**Selection of films with (100) faces by ionisation energy**

Which of 9 films with (100) faces has an ionisation energy of 9.11 eV, within a tolerance of 0.10 eV? To answer this, the ionisation energy is computed for each candidate in turn with PBE0@PBE in GPAW. The crystal structures used in these calculations had previously been relaxed with r2SCAN. The table below lists the band gap of every candidate, taken from earlier calculations.

| candidate | crystal structure | film | band gap (eV) |
|---|---|---|---|
| Cd2TeSe(100) | Pmn2_1 | 8.9 Å | 2.94 |
| Al2GaInN4(100) | I-4 | 6.8 Å | 1.95 |
| SiGeO4(100) | Cmmm | 15.3 Å | 5.65 |
| Si2Sn(100) | I-4m2 | 4.1 Å, H-capped | 2.78 |
| K2Zn6O7(100) | P4_2/mnm | 10.8 Å | 3.51 |
| P3N5(100) | Imm2 | 5.2 Å | 3.87 |
| AlGaInN3(100) | P2_1 | 9.8 Å | 3.18 |
| SnSiO4(100) | P-42_1m | 9.1 Å | 4.60 |
| Pb2SeS(100) | Pmn2_1 | 4.3 Å | 2.94 |

The choice of candidates rests on earlier findings for films with (100) faces, according to which their band gaps and ionisation energies mostly increase together. The search begins with K2Zn6O7(100), for which the calculation gives 6.84 eV. Because this value is below the target, the next calculation concerns SiGeO4(100), whose band gap is larger, at 5.65 eV. It returns 9.74 eV. The value lies above the target. The next candidate is therefore SnSiO4(100), with a smaller band gap of 4.60 eV, and its calculation yields 9.10 eV. This crystal is therefore the one sought, and the search concludes.